Screening films that contain oxygen by ionisation energy

Goal: an ionisation energy of 2.7 eV, within 0.1 eV, among 10 films that contain oxygen. Method: PBE+D4 in CP2K, applied to one candidate after another. Structure relaxation was done separately, with PBEsol.

The band gap of every candidate is known from earlier calculations. Here they are.

| candidate | crystal structure | film | band gap (eV) |
|---|---|---|---|
| AlBiO3(11-20) | R3c | 8.0 Å | 2.131 |
| Ag2O(111) | Pn-3m | 5.4 Å | 0.710 |
| Li2HIO(001) | Pnma | 13.0 Å | 3.905 |
| ZnO(10-10) | wurtzite | 8.4 Å | 1.084 |
| SrO(001) | rock salt | 10.3 Å | 2.614 |
| CsCNO(100) | Pnma | 11.7 Å | 4.446 |
| Ca4P2O(100) | I4/mmm | 8.9 Å | 0.914 |
| KLaC2O6(010) | Cm | 10.4 Å | 4.418 |
| Cs2BrClO6(010) | Cm | 12.8 Å | 4.101 |
| Sr4Sb2O(100) | I4/mmm | 9.9 Å | 0.434 |

Earlier results for films that contain oxygen show a trend. Those with a larger band gap mostly have a higher ionisation energy. We use this to guide the choice. We start with AlBiO3(11-20). The result is 5.7 eV. The last result is too high. So the next candidate has a smaller band gap: Sr4Sb2O(100), at 0.434 eV. It gives 2.7 eV. This is the crystal we wanted. No further candidates are needed.